The aim is to find, among 9 crystals that contain nitrogen, one with a transverse speed of sound of 2.447 km/s, within a tolerance of 0.040 km/s. The calculations use SevenNet-0 in SevenNet and are done one candidate at a time. Before the search, we already know the mean atomic mass of each candidate, as listed below.

| candidate | structure | mean atomic mass (u) |
|---|---|---|
| YAlInN3 | Cm | 45.45 |
| CdGeN2 | P2_1/c | 53.26 |
| HfNF | Pmn2_1 | 70.50 |
| Al3P2N | P3m1 | 26.15 |
| NbCrMoN3 | Imm2 | 47.15 |
| ZrNbCrN3 | I4mm | 46.36 |
| Cd2Fe6CN | P4/mmm | 58.59 |
| Mg2Ni3N | R-3m | 39.78 |
| Zr3Hf2N5 | I4/mmm | 70.07 |

The choice is guided by what earlier results show for crystals that contain nitrogen: where the mean atomic mass is higher, the transverse speed of sound is mostly lower.

The first candidate is Al3P2N, whose transverse speed of sound comes out at 3.809 km/s.

Since the result exceeds the target, the next choice is Zr3Hf2N5, whose mean atomic mass of 70.07 u is higher. It yields 3.194 km/s.

The value is too high, which points to a higher mean atomic mass. The next choice, HfNF at 70.50 u, yields 2.457 km/s.

So this is the crystal that was looked for, and no further candidates need to be checked.